# Looking for the right density among crystals that contain germanium

Among 14 crystals that contain germanium, the aim is one with a density of 4.1 g/cm³, give or take 0.3 g/cm³. The density is calculated with PBEsol in GPAW for one candidate after another.

Each candidate comes with a known mean atomic mass, shown in the following table.

| candidate | mean atomic mass (u) |
|---|---|
| Sc2GeS4 (I-4m2) | 41.5 |
| Ge2SnPb5C4 (P3m1) | 112.3 |
| VMoGe4 (P2_1/m) | 72.9 |
| HfTa2Si4Ge2 (C222) | 88.7 |
| In2GeS4 (I-4m2) | 61.5 |
| Pt6Si2Ge (P-6) | 144.4 |
| Ni2PdPtSi2Ge2 (Pm) | 77.5 |
| GeO2 (I-42d) | 34.9 |
| GeSn2C5 (P3m1) | 46.3 |
| Ge5Sn (I-4m2) | 80.3 |
| Si5GeSn2 (Pmm2) | 56.3 |
| NbReGe4 (C2/m) | 94.9 |
| Ge2PbC (R3m) | 91.1 |
| Li2Ga2SiGe (P-4m2) | 42.3 |

A useful pattern holds for crystals that contain germanium in earlier results: a higher mean atomic mass mostly comes with a higher density.

The first candidate is Sc2GeS4, and its density comes out as 3.5 g/cm³.

To bring the value up, a crystal with a higher mean atomic mass is chosen: GeSn2C5, at 46.3 u. It gives 6.1 g/cm³.

Since the value is above the target, Li2Ga2SiGe follows, its mean atomic mass of 42.3 u being lower. It returns 4.1 g/cm³.

Finally, Li2Ga2SiGe hits the mark with 4.1 g/cm³, and no further runs are needed.